### Matching a wanted volume per atom within crystals that contain magnesium

Among 10 crystals that contain magnesium, we look for a volume per atom of 30.45 Å³ within 0.90 Å³, calculating one candidate after another with optPBE-vdW in VASP. The known mean atomic mass of all candidates is listed in the following table.

```
candidate	structure	mean atomic mass (u)
MgCdSe2	R3m	73.7
Mg2TaN3	C2/m	45.3
Mg4BeCdTe6	Cm	82.0
Mg3Be2CdTe6	Cm	80.7
MgCuAgSiSe4	I-4	67.5
MgBe4CdTe6	P3	78.2
Mg2ZnCdO4	P3m1	36.3
Mg5CdTe6	P31m	83.3
MgGeO3	R-3	29.0
MgO	rock salt	20.2
```

Among crystals that contain magnesium, a higher mean atomic mass has mostly gone with a larger volume per atom in earlier results, and the search uses this as a guide.

The first result, for Mg2TaN3, is 10.61 Å³.

To raise the value, the next candidate has a higher mean atomic mass. This is Mg5CdTe6 at 83.3 u, giving 34.85 Å³.

A straight line through the last two results puts the target at a mean atomic mass of about 76.4 u. Of the remaining candidates, MgBe4CdTe6 comes nearest (78.2 u), and it gives 26.91 Å³.

From the last two results, a linear estimate points to a mean atomic mass of roughly 80.5 u. Among those left, Mg3Be2CdTe6 is closest with 80.7 u. It returns 30.64 Å³.

With 30.64 Å³, Mg3Be2CdTe6 reaches the target of 30.45 Å³ after four runs.